This search looks for the thickness of a film with (11-20) faces at which the band gap of Mg2AsI (R3m) equals 1.376 eV, to within 0.010 eV. All runs are done with PBE in ABINIT 10.8.3. Runs can only be done at 4.5, 6.7, 8.9 and 11.2 Å.

A first run at 8.9 Å gives 1.340 eV.

That is too low. One run does not show which way to go, so a second run is made at 4.5 Å. It gives 1.900 eV.

The target is enclosed by the runs at 4.5 Å and 8.9 Å. The next run, at 6.7 Å, lies between them and gives 1.373 eV.

That lies within the tolerance around the target of 1.376 eV. The search stops here.